Search over strain along [0001] under uniaxial stress for a chosen transverse strain of Si3GeC4 (P3m1)

I want the strain along [0001] under uniaxial stress that brings the transverse strain of Si3GeC4 (P3m1) to 0.071 %, within 0.010 %, and I find it through PBEsol calculations in VASP. The workflow only runs at a fixed set of settings, so I can choose among -1.5, -0.75, +0.75 and +1.5 % and no other values.

The run at +1.5 % comes first and gives -0.139 %. The value so far is too low. Since a crystal that is stretched in one direction usually shrinks across it, I moved to -0.75 %, which gave 0.076 %. The value is within the tolerance, which completes the search in two runs. An interpolation between the runs puts the exact value of 0.071 % at about -0.698 %.